We want the electron affinity of WMoSe4 (single layer) at 3.68 eV, within 0.03 eV, and need the biaxial strain in its plane that gets us there. Method: PBE, program: GPAW. All geometries had been relaxed with LDA before this step. The available settings are limited to 0, +1.5, +3 and +4.5 %, and the answer must be sought among these.

At 0 % the first run comes out at 3.62 eV. First run was at the edge of the available settings, and the value fell short. That leaves only settings on one side to try. Running +3 % next: 4.00 eV. With the target between 0 % and +3 %, the next run is at +1.5 %. It gives 3.78 eV. Between 0 % and +1.5 %, which sit next to each other among the available settings, the result passes through 3.68 eV, but neither run lands within the tolerance. We keep 0 % as the closest, at 3.62 eV. Drawing a straight line between the two gives about +0.6 % for the target.

To keep track, the runs just described are listed here in the order they were made.

```
strain (%)  electron affinity (eV)
0                             3.62
3                             4.00
1.5                           3.78
```